Target: a mean nearest-neighbour distance of 2.2615 Å for Zr5HfN6 (C2/m), within 0.0010 Å. Setting: biaxial strain in the (010) plane. Method: PBEsol in VASP 6.6.1. Runs can be done only at -0.75, 0, +0.75 and +1.5 %, and at no other settings.

We start at 0 %, which gives 2.2572 Å. The value so far is too low. Since stretching a crystal usually moves its atoms apart, the next run uses +1.5 %, which gives 2.2663 Å. A linear estimate from the last two runs points to about +0.71 %. The closest setting we can use is +0.75 %, and it gives 2.2617 Å. That is within tolerance of the target, so the search stops here after three runs.